At which share of C replaced by Ge does the distance to the site's neighbours of Sc2C (CdI2 type) reach 2.575 Å, within 0.006 Å? Calculations with r2SCAN in the unnamed plane-wave code are used to find out. Calculations are available only at 0, 5.56, 11.11 and 25 %.

At 5.56 %, the starting point, the result is 2.547 Å. A second point is needed, as the first is too low and says nothing about the trend. At 0 % the value is 2.279 Å. The last step went the wrong way. The next run is therefore at 11.11 %, on the other side, and gives 2.558 Å. Since the last change fell short of the target, the search goes further, to 25 %. It yields 2.572 Å. This meets the tolerance. The search is complete.